Among 10 films that contain oxygen, we look for an electron affinity of 2.53 eV, within 0.10 eV. The electron affinity of each candidate is calculated in turn, with PBE in VASP 6.6.1.

The table below lists the band gap of each candidate, taken from earlier calculations.

```
candidate	crystal structure	film	band gap (eV)
MgSnO3(0001)	R-3	4.8 Å	2.994
ZrTiO4(001)	P2_1	10.3 Å	2.644
Zn2CdO3(110)	–	10 Å, Cd at the surface	0.375
Mg3Zn2O5(110)	I4/mmm	6.4 Å	2.068
AlAuO2(10-10)	P6_3/mmc	7.6 Å	0.226
Si2TeC2O7(010)	–	8 Å, Te at the surface	1.582
ZrHfSO3(010)	–	10 Å, S at the surface	2.383
BaSrZrHfO6(100)	I-4	11.7 Å	3.643
CdSn2O3(100)	C2/m	4.6 Å	0.975
Y2O3(010)	Pbcn	11.6 Å	2.833
```

The search is guided by a trend seen in earlier results for films that contain oxygen, where a larger band gap mostly goes with a smaller electron affinity.

1. For Zn2CdO3(110), our first candidate, the calculation gives 4.91 eV.
2. Since we are above the target, we move to a larger band gap. The candidate is Y2O3(010) (2.833 eV), and it gives 2.52 eV.

That is within the tolerance, so this crystal is the one we wanted.